Using VASP 6.6.1 with HSEsol, the band gap was computed candidate by candidate to find which of 14 crystals that contain zinc comes to 0.921 eV within 0.100 eV. For every crystal, the structure entering these calculations had first been relaxed with r2SCAN.

For each candidate, the known mean atomic mass is given in the following table.

| candidate | mean atomic mass (u) |
|---|---|
| Mg4Zn3O7 (R-3m) | 29.0 |
| ZnSiO3 (R-3) | 28.3 |
| Zn2CdHg3Te6 (Cm) | 134.2 |
| Zn2AlIn3O8 (R-3m) | 45.0 |
| MgZn2CdO4 (Amm2) | 41.4 |
| ZnO (rock salt) | 40.7 |
| Mg3ZnCd4O8 (P1) | 44.7 |
| LaZnAuAs2 (P3m1) | 110.2 |
| Zn3As2 (P4_2/nmc) | 69.2 |
| ZnSnO3 (R-3) | 46.4 |
| Zn3Cd2Se2S3 (R3m) | 67.5 |
| Zn3P2 (P4_2/nmc) | 51.6 |
| MgZn4O5 (I-4m2) | 36.6 |
| HgZnTe2 (Cm) | 130.3 |

For crystals that contain zinc, earlier results indicate that the band gap is mostly smaller where the mean atomic mass is higher. This relation was used to choose candidates.

First in line is ZnSnO3, yielding 3.225 eV.

Too high. A crystal with a higher mean atomic mass is chosen, LaZnAuAs2 (110.2 u), and gives 0.000 eV.

Since the value falls short, a candidate with a lower mean atomic mass comes next. That is Zn3As2 (69.2 u), which gives 0.543 eV.

Below target. Next is Zn3Cd2Se2S3, chosen for its lower mean atomic mass (67.5 u), with the result 2.186 eV.

At the end of the search, no candidate matched. The results so far, combined with the rule that guided the selection, narrow the expected mean atomic mass to values between 67.5 u and 69.2 u. No candidate left untried falls within these bounds. The closest result, 0.543 eV, was obtained for Zn3As2 over four runs in total.